We want to find, among 11 crystals of space group P2_1/c, a crystal with a density of 2.2 g/cm³, allowing 0.3 g/cm³ either way. The density is calculated for one candidate after another with PBE in VASP.

Here is the mean atomic mass of each candidate, known before the search begins.

```
candidate  mean atomic mass (u)
KF                           29
HfO2                         70
ZrO2                         41
P                            31
Mg                           24
Si                           28
CdSe4                        86
Ag                          108
TiO2                         27
TaBiO                       135
ZnS                          49
```

Among crystals of space group P2_1/c, earlier results show that the density is mostly higher when the mean atomic mass is higher. This guides our choice of candidate. The first candidate is Mg, and its density comes out as 1.7 g/cm³. Too low. The next candidate should have a higher mean atomic mass, so we take KF, at 29 u, and get 2.4 g/cm³. This is within the tolerance of the target, so this crystal is the one we were looking for.